We search 11 crystals that contain palladium for a density of 9.217 g/cm³, within 0.200 g/cm³. One candidate is calculated at a time, with PET-OMat-S in UPET. Candidates and their known mean atomic mass:

| candidate | structure | mean atomic mass (u) |
|---|---|---|
| FeNi3Pd3Pt | P-4m2 | 93.28 |
| NiPdSi | Amm2 | 64.40 |
| PdRuGe2 | Pmn2_1 | 88.19 |
| AgAuPdSn | Pm | 132.49 |
| Ni3Pd | P4/mmm | 70.62 |
| FeCoPd2 | Pmm2 | 81.90 |
| AuPd5Sn2 | Amm2 | 120.81 |
| Fe3CoPd3 | Cm | 77.96 |
| Pd8Si7Ge | Pm | 70.04 |
| AlFeCu3Pd3 | P-4m2 | 74.09 |
| PdSe2 | Pnnm | 88.12 |

Earlier results for crystals that contain palladium show that those with a higher mean atomic mass mostly have a higher density. This guides the choice. The first candidate is Fe3CoPd3. Its density comes out as 9.634 g/cm³. Above the target, so we move to a lower mean atomic mass. AlFeCu3Pd3 has 74.09 u and gives 9.096 g/cm³. This is the crystal the search looked for.